Objective: find the biaxial strain in the (010) plane at which the volume per atom of FeCoNiPt (Pmmm) reaches 12.224 Å³ within 0.020 Å³. Each run is a PET-OMat-S calculation in UPET 0.3.1. Runs are available only at the following settings: -1.6, -0.8, 0, +0.8 and +1.6 %.

First run: setting +0.8 %, result 12.468 Å³.

As stretching a crystal usually gives it more volume, a value that is too high indicates on which side to continue. The next run uses −0.8 % and yields 12.312 Å³.

A straight line through the last two runs reaches the target at about −1.70 %. The nearest available setting is −1.6 %, which gives 12.217 Å³.

This is within the tolerance, and the search ends.

Summary of all runs, in the order carried out:

<table>
<tr><th>strain (%)</th><th>volume per atom (Å³)</th></tr>
<tr><td>0.8</td><td>12.468</td></tr>
<tr><td>−0.8</td><td>12.312</td></tr>
<tr><td>−1.6</td><td>12.217</td></tr>
</table>